## Pressure required for a given density of FeNi2Ir (Pmm2)

This section determines the pressure for which the density of FeNi2Ir (Pmm2) is 12.99 g/cm³ within 0.06 g/cm³. All runs use PBE in VASP 6.6.1. Runs are available at 0, 3, 6 and 12 GPa and at no intermediate or further settings.

Starting at 12 GPa, the calculated value is 13.15 g/cm³. So far the result is too high. From physics, pressure raises the density. Accordingly, 3 GPa was run next, and it gave 12.68 g/cm³. The target falls between the values at 3 GPa and 12 GPa. The intermediate setting 6 GPa gives 12.85 g/cm³. The results for the neighbouring settings 6 GPa and 12 GPa enclose 12.99 g/cm³, but both miss it by more than the tolerance. The search therefore finds no suitable setting. The closest value is 12.85 g/cm³ for 6 GPa, and a straight line between the two results gives about 8.8 GPa.